Target: strain normal to the plane of La3TaO7 (Cmmm) equal to 0.337 % within 0.060 %, varying biaxial strain in the (001) plane. Method PBE, code VASP. The setting can only take the values -1, -0.5, +0.5 and +1 %.

I began at +0.5 % and got -0.297 %. The value so far is too low. Since a crystal that is stretched in a plane usually gets thinner across it, the next setting to try is -0.5 %, which gives 0.306 %. That is close enough to 0.337 % to be within the tolerance, so no further runs are needed.